Which of these 17 films that contain selenium has an electron affinity of 2.10 eV, within 0.06 eV? The electron affinity is calculated with HSE06@PBE in GPAW, one candidate at a time. The crystal structures were relaxed with PBEsol before these calculations.

The table below lists the band gap of each candidate, taken from earlier calculations.

```
candidate	crystal structure	film	band gap (eV)
PdPtSe4(010)	P2_1/c	11.8 Å	0.7
Pb5TeSe4(100)	C2/m	12.6 Å	1.1
SnPb2TeSe2(010)	Imm2	6.2 Å	1.2
Pb6TeSe2S3(100)	C2/m	19.2 Å	0.6
Te8Se(100)	C2	11.1 Å	1.0
CaSe(001)	rock salt	14.7 Å	3.2
Ga2Se3(0001)	P6_122	9.6 Å	2.1
MgSe(110)	zinc blende	10.5 Å	3.7
In2SeS(100)	Pmn2_1	4.0 Å	1.9
SnPbTeSe(11-20)	R3m	8.8 Å	1.2
CdSe(10-10)	wurtzite	3.7 Å	2.5
Ge4Sn2Te3Se3(010)	Cm	6.3 Å	0.9
Mg3TeSeS(11-20)	P3m1	10.6 Å	2.9
Pb3TeSeS(11-20)	P3m1	4.3 Å	2.1
Hg5Se2S3(110)	–	10 Å, Se at the surface	1.2
Hf3Sn3Se4O8(010)	–	7 Å, Se at the surface	1.4
BiSb3Te4Se2(010)	Cm	4.2 Å	1.9
```

Earlier results for films that contain selenium show that those with a larger band gap mostly have a smaller electron affinity, which helps guide the choice.

The first candidate is SnPbTeSe(11-20), and its electron affinity comes out as 3.63 eV.

To bring the value down, a crystal with a larger band gap is needed. CaSe(001), with a band gap of 3.2 eV, gives 2.13 eV.

That matches 2.10 eV within the tolerance, so this crystal is the one sought, found after two runs.